## A crystal with a set band gap, sought among crystals that contain gallium

Which of 10 crystals that contain gallium has a band gap of 1.269 eV, within 0.060 eV? Candidates are calculated one after another with rSCAN, run in GPAW 26.7.0. Relaxation of the structures was done earlier, with r2SCAN, a different method. For guidance, the already known mean atomic mass of every candidate is tabulated below.

```
candidate          mean atomic mass (u)
AlGa3Bi3P (Pmm2)                  111.8
Ga4BiSbAsP (Cm)                    89.4
GaAl3As4 (P-43m)                   56.3
AlGa3As3P (Cm)                     61.5
GaAuTe2 (I-42d)                   130.5
GaIn2P3 (Imm2)                     65.4
GaInSbAs (Pm)                      95.3
Al2GaInSb4 (P3m1)                  90.7
Al2GaIn3N6 (Cm)                    46.0
Ga4SbAsP2 (Cm)                     67.2
```

Previous results for crystals that contain gallium indicate that a higher mean atomic mass mostly comes with a smaller band gap. Candidates were chosen with this in mind.

1. A first calculation, for Ga4BiSbAsP, gives 0.000 eV.
2. Below target, so the next candidate has a lower mean atomic mass: Al2GaIn3N6 at 46.0 u, giving 1.309 eV.

This crystal meets the target. The search was completed in two runs.